## Na3AlSeC (Ima2): reaching a target band gap by varying the biaxial strain in the (001) plane

Search for Na3AlSeC (Ima2): at what biaxial strain in the (001) plane is the band gap equal to 1.17 eV, within 0.01 eV? Each run is an HSE06@PBE calculation in GPAW. Before these calculations, all structures had been relaxed with PBEsol. Runs are available only at -2, -1, 0, +1 and +2 %.

The first run is at 0 %. It gives 1.22 eV. The value is above the target. With one run the direction is not known, so the second run is at -1 %. Result: 1.24 eV. A straight line through the two latest runs meets the target at about +2.5 %. At +2 %, the nearest setting, the run gives 1.17 eV. This is within the tolerance. The search ends.